### Search for the pressure that gives Cs2AgBiBr6 (Fm-3m) a target density

At which pressure does Cs2AgBiBr6 (Fm-3m) have a density of 5.428 g/cm³? A deviation of up to 0.030 g/cm³ is accepted. The search uses r2SCAN calculations run in VASP 6.6.1. Calculations can be performed at 0, 1, 2 and 4 GPa and at no other setting.

At 0 GPa, the first run gives 4.838 g/cm³. The last result was too low. It follows from physics that pressure raises the density. The search accordingly proceeds to 1 GPa. The run gives 5.015 g/cm³.

The last two results define a straight line. It meets the target near 3.3 GPa. The next run is at 4 GPa, the nearest available setting, and gives 5.433 g/cm³. The condition is fulfilled. No further runs are needed.